Calculations with PBEsol in GPAW 26.7.0 were used to determine the biaxial strain in the (110) plane for which CdGeP2 (I-42d) reaches a band gap of 0.69 eV, within 0.01 eV. The available runs are restricted to 0, +0.8, +1.6 and +2.4 %, and intermediate settings were not computed.

At 0 %, the starting point, the result is 0.80 eV.

With the first run at an extreme setting giving too high a value, there was only one way to go, and +0.8 % was run next, giving 0.74 eV.

The last two runs, joined by a straight line, suggest roughly +1.47 %, and the nearest setting we could use, +1.6 %, yields 0.69 eV.

With this the target of 0.69 eV is met within the tolerance, and the search is complete.